The aim here is to find the biaxial strain in the (001) plane at which SiC2N4 (Pn-3m) has a band gap of 3.979 eV, within 0.004 eV. The band gap was calculated with WC in SIESTA 5.4.2. The setting can take only the values 0, +1, +2 and +3 %, and no other values were available for the calculations.

At 0 %, the first calculation yields 4.023 eV.

Because the first run was made at an extreme setting and its value came out too high, the search can move in one direction only. With +2 %, the result is 3.977 eV.

This is within the tolerance of the target, and the search ends here.

Between the runs, an interpolated estimate for exactly 3.979 eV is about +1.91 %.